# Selecting from crystals of space group F-43m by density of states near the Fermi level

Among 9 crystals of space group F-43m, one with a density of states near the Fermi level of 0.804 states/eV per atom (tolerance 0.030 states/eV per atom) is sought. The density of states near the Fermi level is calculated candidate by candidate using WC in GPAW. The mean atomic mass of each candidate is already known and is listed below.

\begin{tabular}{lr}
\hline
candidate & mean atomic mass (u) \\
\hline
TiCu4Ag & 68.32 \\
TiCu4Pt & 82.86 \\
AlNiCu2 & 53.19 \\
InNiCu2 & 75.15 \\
NiCu2Sn & 76.12 \\
TiCu4Ru & 67.19 \\
HfInIrRu & 146.65 \\
TiCu4Ir & 82.38 \\
HfTlIrRu & 169.04 \\
\hline
\end{tabular}

For crystals of space group F-43m, previous results suggest that the density of states near the Fermi level is mostly lower when the mean atomic mass is higher, and the candidates are chosen with this in mind. HfTlIrRu is tried first and gives 0.167 states/eV per atom. The value is below the target. The next candidate has a lower mean atomic mass: TiCu4Ir, at 82.38 u, which gives 0.800 states/eV per atom. This is the crystal being sought, so the search ends here.